Which pressure gives Ag (P6_3/mmc) a mean nearest-neighbour distance of 2.8467 Å? A deviation of up to 0.0030 Å is accepted. The mean nearest-neighbour distance is calculated with PBE+rVV10L in VASP. Calculations can be done for 0, 2.5, 5 and 7.5 GPa and for no other setting.

Start at 2.5 GPa. This gives 2.8826 Å. So far the result is too high. We know that pressure usually brings the atoms closer together. That points to 5 GPa, which gives 2.8635 Å.

Assuming a straight line through the last two runs, the target falls at about 7.2 GPa. The nearest setting, 7.5 GPa, gives 2.8465 Å. That is within the tolerance, so no further run is needed. Total: three runs.